# Screening crystals of four elements by volume per atom

The question is which of 13 crystals of four elements has a volume per atom of 29.91 Å³, within 0.70 Å³. We calculate the volume per atom one candidate at a time with LDA in ABINIT.

The mean atomic mass of each candidate is already known and is listed below.

| candidate | structure | mean atomic mass (u) |
|---|---|---|
| YScAlN3 | P3m1 | 33.81 |
| Al2InAsP2 | I-4m2 | 50.94 |
| Li4AlGa3C4 | P-43m | 26.00 |
| ZnGaInTe4 | I-4 | 108.62 |
| Cs2AgSbCl6 | Fm-3m | 70.81 |
| ScAlB2N4 | P3m1 | 18.70 |
| ScAl2In3N6 | P31m | 43.95 |
| BaAlSiH | P3m1 | 48.35 |
| SrW2PbO8 | I-4 | 65.87 |
| HfSi2SnO8 | Cmmm | 40.11 |
| ScAlGaN3 | P3m1 | 30.61 |
| MgPb2SeS2 | P-3m1 | 96.97 |
| CaMgSi2O6 | C2/c | 21.65 |

Earlier results for crystals of four elements show that a higher mean atomic mass mostly goes with a larger volume per atom. We use that to guide the choice.

We start with CaMgSi2O6. Its volume per atom is 10.54 Å³. That is too low, so we move to a crystal with a higher mean atomic mass: MgPb2SeS2, at 96.97 u. It gives 23.12 Å³. Since the value is too low, we try ZnGaInTe4, which has a higher mean atomic mass of 108.62 u. Result: 30.01 Å³. The search is done, since this crystal is the match. Total: three runs.